### Dependence of the mean nearest-neighbour distance of TaSn3Se8 (single layer) on biaxial strain in its plane

This section determines, by r2SCAN calculations in VASP 6.6.1, the biaxial strain in its plane that brings the mean nearest-neighbour distance of TaSn3Se8 (single layer) to 2.6503 Å within 0.0009 Å. Only the settings 0, +1, +2 and +3 % can be computed.

At +2 % the calculation yields 2.6619 Å. The current result is too high, and stretching a crystal usually moves its atoms apart. The search therefore moves to 0 %. Result: 2.6498 Å. The tolerance is met, and no further runs are needed. The search took two runs. By interpolation, the setting for exactly 2.6503 Å is about +0.08 %.